Target: a lattice parameter c of 5.93 Å ± 0.05 Å for GaP (wurtzite), by adjusting the share of Ga replaced by B. Calculations: PBEsol, the unnamed code. Settings available for runs: 0, 33.3, 50, 83.3 and 100 %. Intermediate values are not covered.

The first run, at 100 %, gives 5.27 Å. Since the first run already sat at the end of the range and fell short of the target, only settings on one side are left. Next is 50 %: 5.77 Å. A straight line through the last two runs reaches the target at about 34 %. The nearest available setting is 33.3 %, which gives 5.92 Å. The search ends at 33.3 % with 5.92 Å, matching 5.93 Å, after three runs.